### Selecting from crystals of space group R3 by their band gaps

Among 11 crystals of space group R3, the task is to identify a crystal whose band gap equals 3.703 eV within 0.100 eV. Each candidate in turn is calculated with RPBE in SIESTA 5.4.2. The crystal structures were not relaxed with the method used for the properties but, in a preceding step, with PBE.

The table below lists the candidates together with their mean atomic mass, which is already known.

| candidate | mean atomic mass (u) |
|---|---|
| Sc2FeCoO6 | 30 |
| Li7NbO6 | 17 |
| Zn2GeSnO6 | 42 |
| LuAl2GaO6 | 39 |
| TiIn3O6 | 49 |
| Al3GaO6 | 25 |
| Cu2GeSnO6 | 41 |
| Co3PtSi3Ge | 66 |
| ScIn3O6 | 49 |
| Li2TiWO6 | 34 |
| Mg2GeSnO6 | 34 |

Earlier results suggest a useful rule for crystals of space group R3: where the mean atomic mass is higher, the band gap is mostly smaller. The search followed this rule in choosing candidates.

Starting with Cu2GeSnO6, the calculated band gap is 0.000 eV. With the result too low, Li7NbO6 is chosen next for its lower mean atomic mass of 17 u. It gives 3.721 eV. The result agrees with the target of 3.703 eV within the tolerance, and the search among the crystals ends here.